## Target mean nearest-neighbour distance of CdTe (zinc blende): determination of the required biaxial strain in the (111) plane

Sought is the biaxial strain in the (111) plane at which CdTe (zinc blende) has a mean nearest-neighbour distance of 2.8017 Å, within 0.0004 Å. Calculations with PBEsol in GPAW 26.7.0 are used. Only 0, +1, +2 and +3 % are supported as settings for new runs.

Starting at +2 %, the result is 2.8086 Å. It is known that stretching a crystal usually moves its atoms apart. With the current value too high, 0 % was therefore chosen next, and 2.8016 Å was obtained. This result lies within the tolerance of the target value, so no further runs were made. An exact 2.8017 Å would correspond to about +0.03 %, as interpolated between the runs.